Picking a crystal from films with (111) faces by its surface energy

Among 13 films with (111) faces, we look for one with a surface energy of 0.72 J/m², to within 0.07 J/m². Calculations use PBE in GPAW, one candidate per run. For each candidate, the mean nearest-neighbour distance from earlier calculations is listed here.

| candidate | crystal structure | film | mean nearest-neighbour distance (Å) |
|---|---|---|---|
| AlCu3(111) | Cu3Au type | 6.4 Å | 2.59 |
| Rb2TiCl6(111) | Fm-3m | 11.8 Å | 2.62 |
| Be2B(111) | antifluorite | 7.9 Å | 1.93 |
| Rb2TeCl6(111) | Fm-3m | 12.2 Å | 2.79 |
| K(111) | bcc | 13.6 Å | 4.45 |
| Al(111) | fcc | 16.3 Å | 2.86 |
| Fe(111) | bcc | 7.3 Å | 2.40 |
| Cs2TeCl6(111) | Fm-3m | 12.5 Å | 2.82 |
| NiSi2(111) | fluorite | 15.7 Å | 2.34 |
| Cu2O(111) | Pn-3m | 9.9 Å | 1.87 |
| Ti2Ni(111) | antifluorite | 13.5 Å | 2.52 |
| Ag(111) | fcc | 9.6 Å | 2.92 |
| Mg2Sn(111) | antifluorite | 11.8 Å | 2.89 |

The choice is guided by earlier results for films with (111) faces, where a larger mean nearest-neighbour distance mostly went along with a lower surface energy.

For NiSi2(111), the first crystal calculated, the surface energy is 1.00 J/m². That result is too high, so a crystal with a larger mean nearest-neighbour distance comes next: AlCu3(111), whose mean nearest-neighbour distance is 2.59 Å. It gives 1.26 J/m². This step, to AlCu3(111), went against the expected trend and away from the target. So the mean nearest-neighbour distance is only part of the picture, and the search continues. Since the result is too high, Ag(111) is chosen next for its larger mean nearest-neighbour distance (2.92 Å). Its calculation yields 0.73 J/m². This is the crystal we were looking for, so the search ends here.